In this part I wanted to find out at which share of Al replaced by Te the lattice parameter a of AlP (zinc blende) reaches 5.527 Å, within 0.004 Å. To answer this I ran calculations with r2SCAN in the unnamed plane-wave code. Runs were possible only at 0, 3.7, 6.25 and 12.5 %, so I had to choose from these values.

At 3.7 %, where I began, the value came out as 5.504 Å. The first result was too low. To see which direction would bring it up, I also calculated at 0 % and got 5.479 Å.

A straight line through the last two runs reaches the target at about 7.1 %. The nearest setting I could use was 6.25 %, and it gave 5.524 Å. That is close enough to the target of 5.527 Å, and the search ended after three runs.

The runs I made, listed in the same order as I did them, are shown in this table.

| share replaced (%) | a (Å) |
|---|---|
| 3.7 | 5.504 |
| 0 | 5.479 |
| 6.25 | 5.524 |